Which biaxial strain in the (001) plane gives Ba2MnFeO6 (P4/mmm) the wanted mean nearest-neighbour distance

This search finds the biaxial strain in the (001) plane that gives Ba2MnFeO6 (P4/mmm) a mean nearest-neighbour distance of 2.0870 Å, within 0.0010 Å. Each run is a PBEsol calculation in Quantum ESPRESSO. Only the settings -1.6, -0.8, 0, +0.8 and +1.6 % can be computed.

Run one, at 0 %: 2.1084 Å.

The current value is too high, and stretching a crystal usually moves its atoms apart. This points to −1.6 % as the next setting. It gives 2.0870 Å. The value falls within the tolerance, and no further runs are needed.